Which pressure gives B2SbAs (P-4m2) a lattice parameter c of 4.910 Å, within 0.007 Å, is the question here, and calculations with PET-OMat-S in UPET 0.3.1 settle it. Only the settings 0, 4, 8 and 12 GPa enter the calculations, so the answer must come from among them.

The search starts at 0 GPa, where the result is 5.056 Å. The value so far is too high. Since pressure usually shortens the lattice parameters, the search moves to 8 GPa, which gives 4.950 Å.

From the last two runs, a linear estimate gives about 11.0 GPa. The nearest setting we can use is 12 GPa, which yields 4.907 Å. The value now falls within the tolerance, which ends the search after three runs.

For reference, the table below gives the full sequence of runs described so far.

| pressure (GPa) | c (Å) |
|---|---|
| 0 | 5.056 |
| 8 | 4.950 |
| 12 | 4.907 |